The effective hole mass of crystals that contain lithium: looking for a match

We search 10 crystals that contain lithium for an effective hole mass of 0.9 mₑ, allowing 0.1 mₑ either way. One candidate at a time, the effective hole mass is calculated with PBEsol in the unnamed plane-wave code. The table below gives the band gap for each candidate, taken from earlier calculations.

| candidate | band gap (eV) |
|---|---|
| Li9Bi2Sb (Immm) | 0.5 |
| Li9BiSb2 (Immm) | 0.6 |
| CsLiTaNbO6 (R3m) | 2.8 |
| LiPbBO4 (I-4) | 1.4 |
| Li2PbO2 (P2_12_12_1) | 1.9 |
| Li2ZnGeTe2Se2 (P1) | 1.3 |
| LiWAsO6 (Imma) | 2.4 |
| Li3Bi (Fm-3m) | 0.4 |
| Li2CdSnS4 (Pmn2_1) | 1.9 |
| Li2HgSiSe4 (Aem2) | 1.7 |

For crystals that contain lithium, earlier results point to a simple trend: the band gap and the effective hole mass tend to rise together, so a larger band gap mostly means a larger effective hole mass. That trend guides our choice.

The first candidate is Li3Bi, and its effective hole mass comes out at 0.2 mₑ. The value lies below the target, so we turn to Li2ZnGeTe2Se2, whose band gap of 1.3 eV is larger. It comes out at 0.3 mₑ. We are too low, which points to a crystal with a larger band gap. With 1.9 eV, Li2PbO2 fits, and it gives 1.0 mₑ. This is the crystal we were looking for.